Calculations with PBEsol in the unnamed plane-wave code were used to find the biaxial strain in the (010) plane at which MnGaFeAs (P2_1) has a maximum atomic spin moment of 1.925 μB, within 0.004 μB. Calculations are available only at 0, +0.75, +1.5 and +2.25 %.

The initial run at 0 % resulted in 1.841 μB. At the end of the range, the first run fell short of the target. This leaves only settings on one side as candidates. We therefore turn to +1.5 %. It gives 1.898 μB. A straight line through the last two runs reaches the target at about +2.21 %. The nearest available setting is +2.25 %, which gave 1.927 μB. This lies within the tolerance of the target value. No further runs are needed.